We want the strain along [110] under uniaxial stress at which GePbC2 (P-4m2) has a transverse strain of -0.542 %, give or take 0.050 %. To find it we run PBE+D3 calculations with CP2K. Now, runs can be done at -2, -1, +1 and +2 %, but not at any other setting.

First we try -2 %. That gives 0.576 %. The value so far is too high, and since a crystal that is stretched in one direction usually shrinks across it, the next setting to try is +1 %, which gives -0.266 %. A straight line through the last two runs reaches the target at about +2.0 %. The nearest setting we can use is +2 %, and it gives -0.518 %. That is within the tolerance of the target, so the search stops here.